**Determination of the biaxial strain in the (001) plane at which RbI (CsCl type) attains a specified in-plane stress**

Calculations with PBEsol, carried out in GPAW 26.7.0, were used to determine the biaxial strain in the (001) plane at which the in-plane stress of RbI (CsCl type) equals −0.71 GPa within 0.07 GPa. Calculations are available only at the following settings: -2, -1, +1 and +2 %.

The first run, at +2 %, gives 0.63 GPa. As more stretching needs more tensile stress, and the value obtained so far was too high, the search continued with +1 %. The result was 0.33 GPa. A straight line through the last two runs reaches the target at about −2.5 %. The nearest available setting is −2 %, which gives −0.73 GPa. With this result the target of −0.71 GPa is met within the tolerance, and the search ends.